Take C (diamond). We change its strain along [001] under uniaxial stress until the Poisson's ratio is 0.083, within 0.001. The calculations are PBEsol, done in Quantum ESPRESSO. Nothing between the listed points is computed. The available settings are -3, -2, -1 and 0 %.

Start with -2 %. The value comes out at 0.087. That is too high. One run does not tell us which way to go, so we try 0 %. It gives 0.079. The last two runs define a straight line. That line reaches the target around -1.0 %. So we go to -1 %, which gives 0.083. This meets the target 0.083 within the tolerance. No more runs are needed.